Finding the pressure that sets the mean nearest-neighbour distance of Nb4MoN5 (R-3m)

This search looks for the pressure at which Nb4MoN5 (R-3m) has a mean nearest-neighbour distance of 2.1898 Å, within 0.0020 Å. Each run uses SevenNet-l3i5 in SevenNet 0.13.0. Runs are available only at 0, 5, 10 and 20 GPa.

The first setting is 0 GPa. It gives 2.1952 Å. So far the result is too high. Because pressure usually brings the atoms closer together, the search moved to 10 GPa. That run gave 2.1768 Å. A linear estimate from the last two runs puts the target near 2.9 GPa. The closest setting is 5 GPa, which gives 2.1859 Å. The result for 0 GPa lies on one side of 2.1898 Å, and the result for 5 GPa lies on the other. No setting lies between 0 GPa and 5 GPa. Neither result is close enough. The nearer result belongs to 5 GPa and is 2.1859 Å. A linear estimate for the target setting is about 2.9 GPa.